# Matching a target band gap within crystals of four elements

Among 11 crystals of four elements, I look for one whose band gap is 1.513 eV within 0.100 eV. Each candidate gets its own HSE06 calculation in VASP. The crystal structures used here had been relaxed beforehand with r2SCAN. The candidates and their known mean atomic mass are as follows.

| candidate | mean atomic mass (u) |
|---|---|
| K2Cu2TeSe (P4mm) | 69 |
| Ag2HgSnTe4 (Pmm2) | 131 |
| Y3Sc2InN6 (P-3m1) | 46 |
| Sc2Al3InN6 (P-3m1) | 31 |
| V2AlBiO8 (P-1) | 39 |
| Al2GaP2N (Imm2) | 33 |
| NaLiSb2Se4 (Pmm2) | 74 |
| BiSbTe2S (Cm) | 124 |
| Zn2SiSnSb4 (I-4) | 96 |
| In5SbP2N2 (R3m) | 79 |
| MgZn3Se2S2 (C2) | 55 |

For crystals of four elements, earlier results link a higher mean atomic mass to a lower value of band gap in most cases. I pick candidates with this in mind.

1. For In5SbP2N2, the first candidate, the band gap comes out as 0.000 eV.
2. That is too low, so I take a crystal with a lower mean atomic mass next: Sc2Al3InN6, whose mean atomic mass is 31 u. It gives 2.369 eV.
3. The straight line through the last two results crosses the target at a mean atomic mass near 48 u. The nearest candidate still open is Y3Sc2InN6, with 46 u, and its result is 1.459 eV.

With this crystal the search is complete after three runs.